We search 17 crystals that contain silicon for a longitudinal speed of sound of 7.812 km/s, within 0.100 km/s. The calculations use SevenNet-0+D3(BJ) in SevenNet 0.13.0. One candidate is done at a time. The table lists the volume per atom of each candidate. The values come from earlier calculations.

```
candidate          volume per atom (Å³)
Ti2SiSnO8 (Imm2)                  10.26
Y4HfSi3O14 (R-3m)                 10.90
TiSiO4 (R-3m)                     20.44
Hf5SiN8 (F-43m)                   12.20
Sc2TiSiO7 (Cm)                    12.35
Ti5SiN8 (F-43m)                   10.28
SiSnN2O (Cc)                      15.12
Si5SnN8 (F-43m)                    9.25
Ti2Si3SnO12 (P1)                  15.39
Zn2SiSnO6 (R3)                    10.38
SiGe5N8 (F-43m)                    9.76
Mg4Hf2SiSnN8 (P1)                 13.02
Li2SiGeO5 (Cc)                    12.01
La2SiGeO7 (Cm)                    15.30
SnSiO4 (F-43m)                    22.69
Ti2SiGeO8 (Imm2)                   9.59
Mg4Si3GeN8 (P1)                   10.87
```

The choice rests on earlier results for crystals that contain silicon. In these, the longitudinal speed of sound mostly falls as the volume per atom rises. For Ti2Si3SnO12, the first candidate, the calculation gives 3.721 km/s. The result is below the target. So the next pick is Ti2SiGeO8, with a smaller volume per atom of 9.59 Å³. It gives 9.141 km/s. By a linear estimate the target lies at a volume per atom near 11.01 Å³. Among those left, Y4HfSi3O14 is closest (10.90 Å³). Its result: 7.788 km/s. The result is within the tolerance. The search ends with this crystal.